This search targets a minimum direct gap of 4.027 eV (within 0.006 eV) for LaLuO3 (C2/m) by varying the strain along [010] under uniaxial stress. All runs use PBE in Quantum ESPRESSO. Only the settings -1.5, -0.75, 0, +0.75 and +1.5 % could be computed, so the answer has to be chosen from among them.

I begin at −1.5 %, where I find 4.011 eV. I began at an extreme of the setting range and obtained a value below the target. That left settings on one side only, and I continued with 0 %, which yielded 4.065 eV. Drawing a straight line through the two most recent results, I place the target at about −1.06 %. The calculation at −0.75 %, the closest setting available, yields 4.040 eV. I end this search without a suitable setting. The target of 4.027 eV falls between the results of the neighbouring settings −1.5 % and −0.75 %, and both lie outside the tolerance. The better of them is −0.75 %, giving 4.040 eV. A straight-line estimate between them puts the target near −1.09 %.

The runs are summarized below in the order in which they were made.

```json
[
  {"strain (%)": -1.5, "minimum direct gap (eV)": 4.011},
  {"strain (%)": 0, "minimum direct gap (eV)": 4.065},
  {"strain (%)": -0.75, "minimum direct gap (eV)": 4.040}
]
```